For 14 crystals that contain niobium, the question is which one reaches a formation energy of -0.6285 eV/atom within 0.1000 eV/atom. One candidate after another is calculated with r2SCAN, using GPAW.

Known values of the mean atomic mass for all candidates appear in the table below.

| candidate | structure | mean atomic mass (u) |
|---|---|---|
| Hf2TiNbS8 | Cmm2 | 62.9 |
| TaNbP2 | P-6 | 84.0 |
| TaNb2P3 | I4/mmm | 76.6 |
| Nb5Te4 | I4/m | 108.3 |
| Nb2Cd3Sb4 | P-43m | 112.2 |
| ZrHf3Nb2N6 | P3m1 | 74.7 |
| Nb4N5 | I4/m | 49.1 |
| TiTaNbN3 | C2/c | 60.6 |
| K2TaNbO6 | Amm2 | 44.8 |
| Hf2NbSiC4 | P3m1 | 65.8 |
| TaNbO4 | P2_1/c | 56.3 |
| ZrHfNb2O8 | Cm | 48.6 |
| Lu2TaNbO8 | C2 | 62.6 |
| Ti2TaNbO8 | C222 | 41.5 |

Earlier results for crystals that contain niobium show that those with a higher mean atomic mass mostly have a higher formation energy, and this guides the choice. Calculation begins with Hf2TiNbS8, which gives -1.4646 eV/atom. Since the result falls short of the target, the next candidate is TaNb2P3, with a higher mean atomic mass of 76.6 u. Its result is -0.6508 eV/atom. The target is met by TaNb2P3, which gives -0.6508 eV/atom. In total, two runs were needed.